This section looks for the pressure that gives La2BeSb2Te (P-6m2) a density of 4.99 g/cm³, within 0.04 g/cm³. All runs use rev-vdW-DF2 in VASP. Calculations are available only at 0, 1.5, 3 and 6 GPa.

The starting point is 0 GPa. There the value is 4.77 g/cm³. A result that is too low calls for a change of setting. The change is chosen because pressure raises the density. 3 GPa is taken next. It yields 5.15 g/cm³. A linear estimate gives about 1.7 GPa. The run is made at 1.5 GPa, as close as the settings allow. The result is 4.97 g/cm³. The result matches the target of 4.99 g/cm³ within the tolerance. No further run is needed.